We seek, among 15 crystals that contain oxygen, a crystal whose density equals 8.36 g/cm³ to within 0.20 g/cm³, calculating the density of each candidate in turn with MACE using MACE-MPA-0. The table below gives the mean atomic mass of each candidate, which is known beforehand.

| candidate | structure | mean atomic mass (u) |
|---|---|---|
| LiTaO3 | R32 | 47.2 |
| ScAu2BiO4 | P-3m1 | 89.0 |
| Y3Ta2Al3O14 | C2 | 42.4 |
| LaY2TiO6 | P3m1 | 46.1 |
| AlGaIn2Cd2O8 | R3m | 48.5 |
| KNiP3O9 | R3 | 23.9 |
| SiGeO4 | Fmmm | 27.5 |
| ZnGa2SnO6 | P-6m2 | 42.0 |
| TiO2 | Pbcn | 26.6 |
| Rb6PbO5 | I4mm | 66.7 |
| CaSnO3 | R-3 | 41.4 |
| NaHf2BiO6 | Fm-3m | 68.5 |
| La2TeO6 | R-3 | 55.7 |
| ZrRuPb2O6 | R3m | 70.3 |
| ZrHfS3O | Immm | 63.6 |

Earlier results for crystals that contain oxygen show that those with a higher mean atomic mass mostly have a higher density, and this trend guided the choice of candidates.

Calculated first, AlGaIn2Cd2O8 has a density of 6.20 g/cm³.

The value lies below the target, which points to a candidate whose mean atomic mass is higher. For ZrRuPb2O6, with 70.3 u, the result is 8.40 g/cm³.

This value matches the target of 8.36 g/cm³ within the tolerance, so this crystal is the one sought.